# Search among crystals of space group R-3m for a target elastic constant C13

We look for a crystal among 10 crystals of space group R-3m with an elastic constant C13 of 71.9 GPa, to within 3.0 GPa. Each run covers one candidate, with PET-MAD-S 1.6 in UPET. The mean nearest-neighbour distance of each candidate is known from earlier calculations:

```
candidate   mean nearest-neighbour distance (Å)
Nb5CN4                                   2.1976
Cs2ClF                                   3.1595
Cd2AsI                                   2.8877
Ca4Li2CdAg                               3.2601
ScAlN2                                   2.1059
KYF4                                     2.2975
Li4InAuSn2                               2.7807
BaHgF4                                   2.4436
GeSn5N8                                  2.0816
AlGa4N5                                  2.0840
```

For crystals of space group R-3m, earlier results link a larger mean nearest-neighbour distance mostly to a lower elastic constant C13. The next candidate is chosen accordingly.

Starting with Cd2AsI, we obtain an elastic constant C13 of 26.9 GPa. Since the value is too low, we pick BaHgF4, whose mean nearest-neighbour distance is smaller at 2.4436 Å. The result is 59.7 GPa. A straight line through the last two results puts the target at a mean nearest-neighbour distance of about 2.2784 Å. Of the remaining candidates, KYF4 comes nearest (2.2975 Å) and gives 29.6 GPa. Contrary to the rule of thumb, KYF4 moved the result away from the target. Mean nearest-neighbour distance alone does not decide it, and we go on. Since the value is too low, we pick GeSn5N8, whose mean nearest-neighbour distance is smaller at 2.0816 Å. The result is 90.5 GPa. Linear estimate from the last two results: mean nearest-neighbour distance about 2.1475 Å. Nearest remaining: ScAlN2, with 2.1059 Å, giving 73.3 GPa. The target of 71.9 GPa is met, and the search ends with this crystal.